Here is our question. Which of 9 films that contain carbon has an ionisation energy of 5.66 eV, within 0.03 eV? We calculate the ionisation energy for one candidate at a time, using PBE+D3(BJ) in CP2K. All structures had been relaxed in advance. That relaxation used PBEsol, a different method.

We already know the band gap for every candidate from earlier calculations. Here they are.

```
candidate	crystal structure	film	band gap (eV)
Si4Ge2SnC3(11-20)	P3m1	3.5 Å	0.774
Si2Ge4Sn3C(100)	Imm2	4.0 Å	0.430
KLaC2O6(100)	Pmn2_1	7.7 Å	3.285
ZnSiCS(11-20)	R3m	8.2 Å	0.780
Si2GeSnC2(11-20)	P3m1	3.5 Å	0.571
SiC3(11-20)	R3m	4.2 Å	0.462
SiC(11-20)	wurtzite	6.2 Å, H-capped	3.474
Sr2Li2TeC(100)	Pmn2_1	8.2 Å	0.302
Si2GeC(100)	Pmn2_1	8.2 Å	0.266
```

Here is a useful pattern from earlier results. Among films that contain carbon, the ionisation energy is mostly higher when the band gap is larger. This guides the search. The first candidate is Si4Ge2SnC3(11-20). Its ionisation energy comes out as 4.99 eV. The result is below what we want. We turn to ZnSiCS(11-20), which has a larger band gap of 0.780 eV. Its calculation gives 4.73 eV. Here the rule of thumb fails. ZnSiCS(11-20) moved us away from the target. The band gap does not explain everything. We continue. To bring the value up to the target, we chose a crystal with a larger band gap, namely KLaC2O6(100) at 3.285 eV. The result is 5.65 eV. That is a match. The crystal meets the target of 5.66 eV, and the search ends after three runs.